Using PBEsol in the unnamed code, we search for the biaxial strain in the (001) plane at which the maximum zone-centre phonon frequency without LO shift of Ca2Ti2MnO8 (C2/m) equals 666 cm⁻¹ to within 1 cm⁻¹. In answering this, we are restricted to the settings at which a run can be made, namely -1, 0, +1 and +2 %.

At 0 %, the first calculation gives a value of 674 cm⁻¹. We are above the target and need a second point to see which way to go. At −1 % the calculation gives 683 cm⁻¹. A straight line through the last two runs reaches the target at about +0.9 %. The nearest available setting is +1 %, which gives 666 cm⁻¹. This meets the target of 666 cm⁻¹ within the tolerance, which brings the search to an end.